Search among 12 crystals that contain manganese for a mean nearest-neighbour distance of 2.685 Å, within 0.030 Å. Each candidate is calculated separately with PBEsol, using VASP 6.6.1. Known in advance for every candidate: the mean atomic mass.

```json
[
  {"candidate": "MgMn3Se4", "structure": "P-4m2", "mean atomic mass (u)": 63.1},
  {"candidate": "Ti2MnNi3O8", "structure": "R-3m", "mean atomic mass (u)": 32.5},
  {"candidate": "SrMnO3", "structure": "C222_1", "mean atomic mass (u)": 38.1},
  {"candidate": "MnAlPd2", "structure": "Heusler", "mean atomic mass (u)": 73.7},
  {"candidate": "MnFeNi2Pt4", "structure": "I4/mmm", "mean atomic mass (u)": 126.1},
  {"candidate": "MnNi2Si", "structure": "P4/mmm", "mean atomic mass (u)": 50.1},
  {"candidate": "Sr2TiMnO6", "structure": "Fm-3m", "mean atomic mass (u)": 37.4},
  {"candidate": "Mn5ZnO8", "structure": "F-43m", "mean atomic mass (u)": 33.4},
  {"candidate": "Ba2Mn2As2O", "structure": "P6_3/mmc", "mean atomic mass (u)": 78.6},
  {"candidate": "CaMnO2", "structure": "Pmmm", "mean atomic mass (u)": 31.8},
  {"candidate": "MnW3", "structure": "R-3m", "mean atomic mass (u)": 151.6},
  {"candidate": "Mn4Al5Co", "structure": "P4/mmm", "mean atomic mass (u)": 41.4}
]
```

For crystals that contain manganese, earlier results indicate that the mean nearest-neighbour distance is mostly larger where the mean atomic mass is higher. The choice of candidates follows this trend. Ba2Mn2As2O is calculated first and gives 2.466 Å. Too low, so a higher mean atomic mass is chosen: MnFeNi2Pt4, at 126.1 u. Result: 2.640 Å. Linear estimate: mean atomic mass about 138.4 u. Nearest remaining candidate: MnW3, 151.6 u. Result: 2.666 Å. The tolerance is met, and the search ends with this crystal.